Calculations with r2SCAN in the unnamed plane-wave code tell us at which share of Cd replaced by Hg the density of CdTe (zinc blende) equals 7.22 g/cm³ within 0.10 g/cm³. The available runs use 0, 25, 50, 75 and 100 %, and nothing lies in between.

Starting at 25 %, we find 6.16 g/cm³. Too low, and with only one run we cannot yet choose a direction. At 0 %, the second run yields 5.65 g/cm³. A straight line through the last two runs reaches the target at about 77 %. The nearest available setting is 75 %, and it gives 7.17 g/cm³. That is close enough to the target of 7.22 g/cm³, and the search ends here.